Which of the crystals of space group C2/m has the wanted formation energy

The question is which of 10 crystals of space group C2/m reaches a formation energy of −1.463 eV/atom within 0.040 eV/atom. Each candidate gets its own PBE+U calculation in VASP 6.6.1. Below are the candidates with their known mean atomic mass.

```
candidate     mean atomic mass (u)
Ca2Eu2In3Ge4                 92.64
Ba2CaV3O9                    40.77
Cs4Rb2Mn2O5                  68.65
Li2Mn3CoO8                   26.12
KNaMn4O9                     28.39
RbK2MnO3                     38.09
Li4V3FeO8                    22.78
V4CdO8                       34.17
KMn2Mo2O10                   33.39
Na2NiF5                      24.96
```

The choice is guided by earlier results for crystals of space group C2/m, where a higher mean atomic mass has mostly come with a higher formation energy.

1. The first candidate is RbK2MnO3, and its formation energy comes out as −1.670 eV/atom.
2. That is too low, so I take a crystal with a higher mean atomic mass: Ba2CaV3O9, with 40.77 u. It gives −2.842 eV/atom.
3. The result for Ba2CaV3O9 moved away from the target, against the rule of thumb, so the mean atomic mass is not all that counts. I continue the search. To bring the value up I go to a higher mean atomic mass: Ca2Eu2In3Ge4 at 92.64 u gives −0.510 eV/atom.
4. Going by a straight line through the last two results, the target lies near a mean atomic mass of 71.44 u. The closest remaining candidate is Cs4Rb2Mn2O5, at 68.65 u, which gives −1.481 eV/atom.

This is the crystal I was looking for.